At which biaxial strain in the (10-10) plane does the density of Ga2CS (P3m1) come to 4.670 g/cm³, within 0.010 g/cm³? This is determined here by calculations with PET-MAD-S 1.6, carried out in UPET. Runs can be performed at 0, +1.2, +2.4 and +3.6 %, and at no settings in between.

Starting from 0 %, the first result is 4.756 g/cm³. At this point the result is too high. It is known that stretching a crystal usually lowers its density. This points the search toward +2.4 %, where the value is 4.576 g/cm³. According to a straight line through the previous two runs, the target lies at about +1.1 %. At +1.2 %, the setting closest to this, the calculation gives 4.664 g/cm³. The result lies within the tolerance, and the search is complete after three runs.